In this example, runs with PBEsol in VASP 6.6.1 are made at different settings of strain along [100] under uniaxial stress until the uniaxial stress of Mg2ZnO3 (I4/mmm) lies within 0.400 GPa of 3.916 GPa. Calculations are available only at the following settings: -1.6, -0.8, +0.8 and +1.6 %.

The first run, at +0.8 %, gives 2.117 GPa.

So far the value is too low. It is known that more stretching needs more tensile stress. The search therefore moves to +1.6 %, with the result 4.129 GPa. The result lies within the tolerance of the target value, and the search stops after two runs.